## Looking among crystals that contain magnesium for one with a given effective hole mass

The question is which of 12 crystals that contain magnesium has an effective hole mass of 0.29 mₑ, within 0.02 mₑ. The effective hole mass is calculated for one candidate at a time with LDA in CP2K.

For each candidate, the band gap is known from previous calculations and is shown below.

```
candidate             band gap (eV)
KMgAs (P4/nmm)                 1.26
MgCd3HgS5 (R3m)                0.54
MgGeN2 (R3m)                   0.39
MgPbAsP (I2_12_12_1)           0.32
Mg5Se2S3 (R3m)                 2.41
MgZn2Cd3Te6 (P31m)             1.06
MgPbSe2 (R3m)                  1.19
MgCd2S3 (P6_3mc)               1.40
MgSiAs2 (I-42d)                1.40
MgCu2SiSe4 (I-42m)             0.72
Mg3ZnTeS3 (Amm2)               1.50
MgZnGeSnO6 (R3)                2.51
```

For crystals that contain magnesium, earlier results show that the effective hole mass is mostly larger where the band gap is larger, so the search follows that trend. First up is KMgAs, with a result of 0.59 mₑ. That is too high, so the next candidate should have a band gap that is smaller: MgCu2SiSe4, with 0.72 eV. It gives 0.28 mₑ. This crystal fits the requirement, so no further candidates need to be checked.